This section determines the biaxial strain in the (001) plane at which K4Li2AsP (Amm2) has a band gap of 0.937 eV, to within 0.010 eV, using optB88-vdW calculations in SIESTA 5.4.2. I could run the calculations only at the following settings: -3, -1.5, 0, +1.5 and +3 %.

The starting point was 0 %, where the value came out as 0.841 eV. As the result was below the target and its direction of change was not yet known, I tried +1.5 % next and obtained 0.789 eV. The last two runs, joined by a straight line, point to about −2.8 %. I therefore calculated at −3 % and obtained 0.939 eV. The run at −3 % gave 0.939 eV, which meets the target of 0.937 eV.